### The elastic constant C13 of crystals of four elements: looking for a match

One at a time, 12 crystals of four elements are examined with PET-OMAD-S in UPET to find a crystal whose elastic constant C13 comes to 43 GPa, within 4 GPa. The table below lists the candidates together with their volume per atom, as obtained in earlier calculations.

| candidate | structure | volume per atom (Å³) |
|---|---|---|
| YNi2B2C | I4/mmm | 10.555 |
| TaNbV2O10 | P4 | 13.248 |
| Ga3InB2P6 | P-4m2 | 17.624 |
| Cs2SnPbI6 | P4/m | 45.901 |
| Zn3HgSe2S2 | P3m1 | 22.175 |
| Li2CdSiTe4 | I-4 | 30.238 |
| TaVWC3 | P3m1 | 10.008 |
| GeSnPb3C3 | R3m | 20.384 |
| HfAlTlBi2 | P-4m2 | 30.955 |
| PdPtSnSb | P3m1 | 20.104 |
| Ge4PbTe2Se3 | R3m | 24.738 |
| ZrZnAgC2 | I-4m2 | 18.309 |

Previous results for crystals of four elements reveal that the volume per atom and the elastic constant C13 tend to move in opposite directions, those with a larger volume per atom mostly having a lower elastic constant C13. This helps to narrow the search.

Beginning with YNi2B2C, the elastic constant C13 is found to be 132 GPa. Too high, then. Moving to a larger volume per atom leads to Ge4PbTe2Se3 (24.738 Å³), for which the calculation returns 28 GPa. Linear estimation gives a volume per atom of about 22.692 Å³ for the target. Among the candidates left, Zn3HgSe2S2 lies nearest at 22.175 Å³, and its result is 42 GPa. That matches the target of 43 GPa, so this crystal is the one being looked for.